Finding the shear strain between [010] and [001] that gives Ge2Sb4Te7Se (Pm) a chosen mean nearest-neighbour distance

The question here is at which shear strain between [010] and [001] the mean nearest-neighbour distance of Ge2Sb4Te7Se (Pm) reaches 2.9672 Å, to within 0.0005 Å. We answer it with rev-vdW-DF2 calculations in VASP 6.6.1. The calculations can only be run at the following settings: 0, +1.12, +2.25 and +3.38 %.

To start, we try +1.12 %, which gives 2.9682 Å.

The value is above the target. With only one point we cannot yet say in which direction to move, so we try +3.38 % next and get 2.9622 Å.

With the target between the values found at +1.12 % and +3.38 %, +2.25 % is a sensible next choice, as it lies between them. It yields 2.9658 Å.

The search ends without a setting that meets the target. The target of 2.9672 Å lies between the results for +1.12 % and +2.25 %, which are neighbouring settings, but neither result is within the tolerance. The closer of the two is +1.12 %, with 2.9682 Å. A straight line between the two results reaches the target at about +1.6 %.